We want to find the number of layers at which PtO2 (P6_3mc) has a minimum direct gap of 2.03 eV, with a tolerance of 0.02 eV. To do this, we run LDA calculations in SIESTA 5.4.2 at several settings. Keep in mind that a different method, PBE+D3(BJ), was used to relax the crystal structures before these calculations were done. The available settings are 1, 2, 3 and 5 layers. Any answer therefore has to be one of these values.

Our first calculation is at 2 layers. The result is 1.92 eV. The value is too low so far. Since one result says nothing about the direction, we try a second setting, 5 layers, and obtain 1.73 eV.

The last step went the wrong way, so we try 1 layer, on the other side. It gives 2.04 eV. That is close enough to the target of 2.03 eV, and no further runs were needed. In total the search took three runs.

The table below lists every run described above, in the order in which it was made.

\begin{tabular}{lr}
\hline
layers & minimum direct gap (eV) \\
\hline
2 & 1.92 \\
5 & 1.73 \\
1 & 2.04 \\
\hline
\end{tabular}